# Which of the crystals that contain tungsten has the wanted formation energy

Which of the 14 crystals that contain tungsten has a formation energy of -2.712 eV/atom, within 0.100 eV/atom? We calculate the formation energy of one candidate after another with r2SCAN in the unnamed code.

Each candidate has already had its volume per atom calculated, and these earlier results are summarised below.

| candidate | structure | volume per atom (Å³) |
|---|---|---|
| CuW3 | Cu3Au type | 14.8 |
| ZrWN2 | P3m1 | 11.1 |
| TiAl2W3C2 | P3m1 | 13.2 |
| AlWCN | P3m1 | 11.8 |
| WSi2C3 | P3m1 | 11.2 |
| Ti3Cu2W | P4/mmm | 14.9 |
| W2N | P-31m | 12.3 |
| NbW2CN2 | P3m1 | 10.5 |
| AlWO4 | C2/m | 9.9 |
| KNbWO6 | Imma | 15.4 |
| HfTa2CrW2 | C2/m | 17.1 |
| Ta5RuW4 | P4/mmm | 16.6 |
| NbWC2 | P-6m2 | 11.0 |
| WMo | C2/m | 15.8 |

For crystals that contain tungsten, earlier results indicate that the volume per atom and the formation energy mostly rise together, with a larger volume per atom going with a higher formation energy. We let this guide the search.

TiAl2W3C2 is calculated first, and its formation energy is -0.270 eV/atom. Since the result is above the target, we turn to a crystal with a smaller volume per atom, namely AlWO4 (9.9 Å³). It gives -2.707 eV/atom. This crystal satisfies the target of -2.712 eV/atom, which ends the search.